Using the unnamed code with PBEsol, we calculate the shear modulus of 11 crystals that contain oxygen, one at a time, until one reaches 87 GPa within 3 GPa. The table below lists the volume per atom for every candidate, taken from earlier calculations.

| candidate | volume per atom (Å³) |
|---|---|
| Mg2Zn2CdO5 (Imm2) | 12.60 |
| Ti6NO (P-31c) | 13.29 |
| ZrSi3Ge2O12 (P1) | 14.14 |
| Ba5Ta2Nb2O15 (P-3m1) | 14.08 |
| LuNbO4 (P2_1) | 11.49 |
| BaSr3Sb2O (I4mm) | 30.95 |
| La2CdSiO6 (R-3) | 12.18 |
| ZrTiGe2O8 (Immm) | 10.53 |
| Sr2MnO3 (Immm) | 14.23 |
| NiO (P4_2/mmc) | 9.58 |
| HfO2 (Pca2_1) | 11.02 |

Since earlier results for crystals that contain oxygen mostly pair a larger volume per atom with a lower shear modulus, we choose candidates accordingly.

Starting with Sr2MnO3, we obtain a shear modulus of 66 GPa. Since the value falls short, we try ZrTiGe2O8, whose volume per atom is smaller at 10.53 Å³. It gives 112 GPa. The last two results point, on a straight line, to a volume per atom of about 12.54 Å³. The nearest remaining crystal is Mg2Zn2CdO5, with 12.60 Å³, giving 34 GPa. A straight line through the last two results puts the target at a volume per atom of about 11.19 Å³. The closest remaining candidate is HfO2 (11.02 Å³), which gives 114 GPa. By a linear estimate the target lies at a volume per atom of about 11.55 Å³. LuNbO4 (11.49 Å³) is the nearest candidate left and gives 85 GPa. The search ends here, since this crystal is the one that matches 87 GPa.